The question is which of 11 films with (11-20) faces has an electron affinity of 1.5 eV, within 0.1 eV. I calculate the electron affinity for one candidate at a time with HSE06 in VASP. The crystal structures were relaxed beforehand with r2SCAN.

Earlier calculations give the following band gap for the candidates.

| candidate | crystal structure | film | band gap (eV) |
|---|---|---|---|
| KSn2AsBr2(11-20) | P-6m2 | 4.2 Å | 1.8 |
| RbSrCO3F(11-20) | P-6m2 | 7.9 Å | 5.0 |
| Zn2BeSe2S(11-20) | P3m1 | 5.7 Å | 3.1 |
| MgScGaO4(11-20) | R3m | 6.6 Å | 4.7 |
| ZnCdO2(11-20) | R3m | 3.4 Å | 2.9 |
| Al2PN(11-20) | P3m1 | 3.5 Å | 3.7 |
| ZnHgSeS(11-20) | R3m | 6.0 Å | 2.3 |
| Be4CdSe2S3(11-20) | R3m | 5.4 Å | 3.4 |
| InSb(11-20) | wurtzite | 6.9 Å | 1.3 |
| MgO(11-20) | wurtzite | 16.5 Å | 4.7 |
| CaZrNi2Sb2(11-20) | R3m | 8.7 Å | 0.7 |

Among films with (11-20) faces, a larger band gap has mostly gone with a smaller electron affinity in earlier results. I let this guide my choice.

1. I start with ZnHgSeS(11-20). Its electron affinity comes out as 4.0 eV.
2. The value is above the target. I move to RbSrCO3F(11-20), whose band gap is larger (5.0 eV), and obtain 1.5 eV.

This crystal is the one I was looking for, so the search ends here.